The task is to find the thickness of a film with (100) faces that brings the surface energy of B3PN2 (Imm2) to 1.628 J/m², within 0.008 J/m². Each run uses PET-OMat-S+D3(BJ) in UPET 0.3.1. Only the settings 4.1, 5.5, 6.9 and 8.3 Å are available for this search.

The first run, at 6.9 Å, gives 1.605 J/m². The result lies below the target. A second run at 8.3 Å shows the direction and gives 1.515 J/m². The step went the wrong way, so the run at 5.5 Å, on the other side, follows and gives 1.626 J/m². This meets the target of 1.628 J/m² within the tolerance, so no further run follows.